Finding the share of Hf replaced by Nb that gives HfTe2 (CdI2 type) a chosen lattice parameter a

Using r2SCAN+D3(BJ) in VASP 6.6.1, we search for the share of Hf replaced by Nb at which the lattice parameter a of HfTe2 (CdI2 type) comes to 3.965 Å, allowing a deviation of 0.010 Å. Our calculations admit no settings other than 0, 33.3, 66.7 and 100 %.

The search opens with a run at 100 %. It yields 3.685 Å. With the first run at the outermost setting and its value too low, all remaining settings lie on a single side. The calculation therefore continues with 66.7 %, which yields 3.760 Å. The direction is correct, yet the step falls short. The next run, at 0 %, lies further on and yields 3.967 Å. With this value inside the tolerance, the search stops. It takes three runs in all.